## Tuning the volume per atom of AlCu3 (Pmmn) by biaxial strain in the (001) plane

The question here concerns AlCu3 (Pmmn): for what biaxial strain in the (001) plane is its volume per atom equal to 12.211 Å³, within 0.020 Å³? I address it with PET-OMat-S, as implemented in UPET. The available data are limited to the settings -3, -2, -1 and 0 %.

A first calculation at 0 % yields 12.354 Å³.
It is known that stretching a crystal usually gives it more volume. With the current value too high, this points me towards -1 %, where the result is 12.222 Å³.
The result falls within the tolerance, and two runs were enough to reach it.